**Tuning the volume per atom of TlCuTe2 (I-42d) by biaxial strain in the (001) plane**

For TlCuTe2 (I-42d), we need the biaxial strain in the (001) plane at which its volume per atom comes to 31.202 Å³ within 0.020 Å³. We find it with r2SCAN runs in the unnamed code. The available settings are -1.5, -1, -0.5 and 0 %, and runs are limited to these.

A first run at 0 % returns 31.460 Å³. The value so far is too high. Since stretching a crystal usually gives it more volume, the next run uses -0.5 %, which gives 31.336 Å³.

Next, a linear estimate: about -1.04 %. The nearest available setting is -1 %, and it gives 31.208 Å³. The target of 31.202 Å³ is thus met within the tolerance after three runs.